The mean nearest-neighbour distance of Ir3Ru7 (P3m1) was calculated with VASP at the PBEsol level for several values of the shear strain between [11-20] and [1-100], until a value of 2.626 Å was reached within 0.001 Å. The available settings are restricted to 0, +1.12, +2.25 and +3.38 %.

The first calculation, performed at 0 %, yielded 2.632 Å. The first run sat at the edge of the available settings and exceeded the target. The search therefore moved inward to +2.25 %, where the result was 2.626 Å. With this value, the target is reproduced within the tolerance, and the search was terminated.